The aim is to find the share of W replaced by Mo at which the lattice parameter b of W2SeS3 (single layer) reaches 11.143 Å, within 0.002 Å. Calculations with PBE in CP2K are used to answer this. Because the runs were restricted to 0, 25, 50, 75 and 100 %, intermediate settings are not considered here.

A first calculation is made at 50 % and gives 11.154 Å. The value is too high. Since one run alone does not indicate the direction, a second calculation follows at 75 %, yielding 11.163 Å. The last two runs, joined by a straight line, point to roughly 19 %. Since 25 % is the nearest setting available, it is calculated next and gives 11.142 Å. In total three runs were needed, as this result falls within the tolerance.

All calculations made in the course of the search appear in the following table, in chronological order.

| share replaced (%) | b (Å) |
|---|---|
| 50 | 11.154 |
| 75 | 11.163 |
| 25 | 11.142 |